## Search for a given volume per atom in crystals that contain cobalt

Question: which of 11 crystals that contain cobalt has a volume per atom of 20.44 Å³, within 0.40 Å³? The volume per atom is calculated with PBEsol in VASP, one candidate at a time.

Each candidate's mean atomic mass is known beforehand and listed below.

| candidate | structure | mean atomic mass (u) |
|---|---|---|
| CoNi3PtGe | P3m1 | 83.79 |
| Ti3Co8Mo | R3m | 59.25 |
| BaCoPdAs2 | I-4m2 | 90.51 |
| MnAl5Co2NiPt | Pm | 56.15 |
| Al2CoCu | P4/mmm | 44.11 |
| CoIrSi | Pm | 93.08 |
| Mn3CoNi8 | Pmmm | 57.77 |
| Fe8Co4NiPd3 | Pmm2 | 66.28 |
| MnCoSn2 | Heusler | 87.82 |
| CoAu3Sn4 | P2/m | 140.59 |
| LaCoPb2 | Cmcm | 153.06 |

The choice is guided by earlier results for crystals that contain cobalt: a higher mean atomic mass has mostly come with a larger volume per atom.

First up is Mn3CoNi8, at 10.71 Å³.

The result is too low. Next comes CoAu3Sn4, whose mean atomic mass is higher (140.59 u). It gives 20.68 Å³.

That matches the target of 20.44 Å³, so this is the crystal sought, found after two runs.